Screening films with (11-20) faces by surface energy

Using PBEsol in GPAW, we calculate the surface energy of 12 films with (11-20) faces one at a time until one lies within 0.04 J/m² of 0.57 J/m².

Earlier calculations give the mean nearest-neighbour distance for every candidate. These values are collected in the following table.

| candidate | crystal structure | film | mean nearest-neighbour distance (Å) |
|---|---|---|---|
| HgSe(11-20) | wurtzite | 8.7 Å | 2.601 |
| CdHgTeS(11-20) | P3m1 | 4.4 Å | 2.525 |
| KAgMo2C2(11-20) | P-6m2 | 7.8 Å | 2.223 |
| ZnHgSeS(11-20) | R3m | 4.1 Å | 2.341 |
| CdSiTeC(11-20) | P3m1 | 7.7 Å | 2.068 |
| AgInTe2(11-20) | R3m | 8.8 Å | 2.729 |
| NbMoB4(11-20) | P6/mmm | 9.2 Å | 1.959 |
| Y2SO2(11-20) | P-3m1 | 7.5 Å | 2.272 |
| BeGeAs2(11-20) | P3m1 | 3.8 Å | 2.229 |
| InBAs2(11-20) | R3m | 5.7 Å | 2.140 |
| ZnS(11-20) | wurtzite | 3.8 Å | 2.238 |
| In2PN(11-20) | P3m1 | 7.6 Å | 2.202 |

Among films with (11-20) faces, a larger mean nearest-neighbour distance has mostly gone with a lower surface energy in earlier results. The search uses this to choose candidates. For Y2SO2(11-20), the first candidate, the calculation gives 1.28 J/m². The result exceeds the target. We pick a crystal with a larger mean nearest-neighbour distance, CdHgTeS(11-20) at 2.525 Å, and obtain 0.17 J/m². The result falls short of the target. We pick a crystal with a smaller mean nearest-neighbour distance, ZnHgSeS(11-20) at 2.341 Å, and obtain 0.26 J/m². This search ends after three runs with no match for the target of 0.57 J/m². By the search rule, the mean nearest-neighbour distance of the wanted crystal should lie between 2.272 Å and 2.341 Å. No candidate left on the list has a mean nearest-neighbour distance there. The best result so far was that of ZnHgSeS(11-20), at 0.26 J/m².